Which strain along [0001] under uniaxial stress brings Si3Ge3N8 (R3) to the set uniaxial stress

Goal: find the strain along [0001] under uniaxial stress at which the uniaxial stress of Si3Ge3N8 (R3) reaches -6.535 GPa, within 0.600 GPa. Calculations with PBEsol in VASP 6.6.1 answer this. We can run at -1.5, -0.75, +0.75 and +1.5 %, nothing in between.

Starting at +1.5 %: 6.140 GPa.

Current result too high, and more stretching needs more tensile stress, so the search moves to -0.75 %. Result: -3.233 GPa.

By a straight line through the last two points, the target lies at about -1.54 %. The run at -1.5 %, the closest setting available, gives -6.532 GPa.

Close enough to -6.535 GPa, and the search stops here.